Calculations with LAK in VASP were run for ZrN (rock salt) to find the biaxial strain in the (111) plane giving a volume per atom of 12.161 Å³, within 0.020 Å³. The available settings were -2.4, -1.6, -0.8 and 0 %, and no runs were made at other values.

The search began with a run at 0 % and a result of 12.398 Å³.
The result was too high, and it is known that stretching a crystal usually gives it more volume. The search therefore moved to -0.8 %, which gave 12.288 Å³.
From the last two runs, a linear estimate placed the target near -1.72 %. We used the closest available setting, -1.6 %, and obtained 12.173 Å³.
This was close enough to the target, and we stopped the search at that point.